The question here is which pressure sets the lattice parameter a of TiSnPb2O6 (P4/mmm) to 5.647 Å, within 0.006 Å, and we answer it with CHGNet 0.3.0 calculations in the chgnet package. Only the settings 0, 3, 6, 9 and 12 GPa are open to calculation.

Our first run uses 0 GPa and returns 5.713 Å. The value so far is too high. Since pressure usually shortens the lattice parameters, the next run moves to 3 GPa, which gives 5.677 Å. A straight line through the last two runs reaches the target at about 5.5 GPa. The nearest available setting is 6 GPa, and it gives 5.646 Å. This value, 5.646 Å at 6 GPa, falls within the tolerance, so three runs suffice to reach 5.647 Å.